Searching crystals of space group I-4 for a crystal with a given lattice parameter a

We calculate the lattice parameter a of 10 crystals of space group I-4 one by one with r2SCAN+rVV10 in VASP 6.6.1 until one reaches 5.60 Å within 0.05 Å. The following table gives the known mean atomic mass for each candidate.

| candidate | mean atomic mass (u) |
|---|---|
| BPO4 | 17.63 |
| BAsO4 | 24.95 |
| Ga2HgTe4 | 121.49 |
| ZnCuAgSiSe4 | 72.60 |
| AlGaAu2S4 | 77.36 |
| Ga2HgSe4 | 93.70 |
| AlPO4 | 20.33 |
| Ga2HgS4 | 66.90 |
| AlGaAg2S4 | 55.09 |
| AlPSe4 | 62.31 |

The search relies on earlier results for crystals of space group I-4, in which a higher mean atomic mass mostly comes with a larger lattice parameter a.

Our first calculation, for Ga2HgTe4, yields a lattice parameter a of 6.15 Å. The result is too high, so we move to a crystal with a lower mean atomic mass: Ga2HgSe4, with 93.70 u. It gives 5.76 Å. The linear estimate through the last two points is a mean atomic mass of 82.30 u. The nearest candidate still open is AlGaAu2S4, with 77.36 u. The result is 5.61 Å. This is the crystal in question, and the search ends after three runs.